We screened 10 sheets that contain aluminium for an ionisation energy of 6.1 eV, within 0.1 eV, by calculating one candidate at a time with HSE06@PBE in GPAW. The geometries were taken from an earlier relaxation with PBE+D3(BJ). Earlier calculations had provided the band gap for every candidate, as summarised in the following table.

| candidate | form | band gap (eV) |
|---|---|---|
| AlAgCl4 | 2 layers | 4.65 |
| AlHO2 | 3 layers | 6.08 |
| AlB3P2N2 | single layer | 2.68 |
| AlAuSe2 | 4 layers | 1.05 |
| AlGaIn2Se6 | single layer | 1.92 |
| AlCl3 | 3 layers | 6.72 |
| AlClO | 3 layers | 7.30 |
| NbAlBr2N2 | single layer | 2.42 |
| Li3AlGa2S6 | single layer | 3.81 |
| AlBr3 | 2 layers | 5.02 |

For sheets that contain aluminium, earlier results indicated that the ionisation energy was mostly higher when the band gap was larger. The choice of candidates followed this trend. The first candidate was AlBr3, with a calculated ionisation energy of 7.8 eV. As the result was too high, NbAlBr2N2 followed, with a smaller band gap of 2.42 eV. It gave 6.2 eV. The search among crystals ended here, as this candidate matched the target within the tolerance.